The aim is to set the biaxial strain in its plane so that BSb (single layer) reaches a minimum direct gap of 0.293 eV, to within 0.004 eV. Calculations with LDA in Quantum ESPRESSO 7.5 are used for this. The available settings are -1, 0, +1 and +2 %. No others can be run.

We start at +2 %. The result is 0.346 eV. The first setting was the outermost one available. Its value was too high. So the remaining choices all lie on one side. We try 0 % next and obtain 0.291 eV. At 0 % the result, 0.291 eV, is on target. We stop here, after two runs.